Choosing among films that contain tungsten by their surface energies

The task is to find, among 15 films that contain tungsten, one whose surface energy is 1.844 J/m² to within 0.100 J/m². Each candidate is calculated separately with PBE in CP2K. Earlier calculations give the mean nearest-neighbour distance of each candidate, as listed in the table below.

| candidate | crystal structure | film | mean nearest-neighbour distance (Å) |
|---|---|---|---|
| TiRu2W(110) | P4/mmm | 6.3 Å | 2.63 |
| WMo2(001) | Fmmm | 20.0 Å | 2.71 |
| WMoSi2Ge2(010) | Amm2 | 4.6 Å | 2.55 |
| CrW4(0001) | R-3m | 13.5 Å | 2.61 |
| TiW2(001) | Fmmm | 13.3 Å | 2.69 |
| Ag4WO4(110) | I4/mmm | 9.9 Å | 2.09 |
| WMo(010) | Cmmm | 4.5 Å | 2.58 |
| K2WCl6(111) | Fm-3m | 17.3 Å | 2.62 |
| HfWO4(010) | Cmmm | 14.0 Å | 2.00 |
| WSiGe(001) | Cmcm | 4.6 Å | 2.54 |
| TiRh2W(110) | P4/mmm | 5.9 Å | 2.60 |
| TaWO4(010) | Cmmm | 10.6 Å | 1.97 |
| TiWO4(001) | P2/c | 4.9 Å | 1.87 |
| WN(10-10) | wurtzite | 5.0 Å | 1.91 |
| NbWO4(010) | Cmmm | 10.6 Å | 1.96 |

For films that contain tungsten, earlier results show that mean nearest-neighbour distance and surface energy mostly rise together: a larger mean nearest-neighbour distance usually means a higher surface energy. The choice follows from this.

1. We begin with TiWO4(001). Its surface energy comes out as 0.716 J/m².
2. The value falls short of the target, which points to a crystal with a larger mean nearest-neighbour distance. HfWO4(010) has 2.00 Å, and its calculation gives 0.835 J/m².
3. Too low. A larger mean nearest-neighbour distance should help, so the next candidate is Ag4WO4(110), with a mean nearest-neighbour distance of 2.09 Å. It gives 0.320 J/m².
4. The rule of thumb fails for Ag4WO4(110), whose result moved away from the target. So the mean nearest-neighbour distance is not the whole story. We continue the search. Since the value is too low, we choose WMoSi2Ge2(010), whose mean nearest-neighbour distance is larger, at 2.55 Å. Its result is 1.823 J/m².

No further crystals need to be checked, since this one is within the tolerance of the target.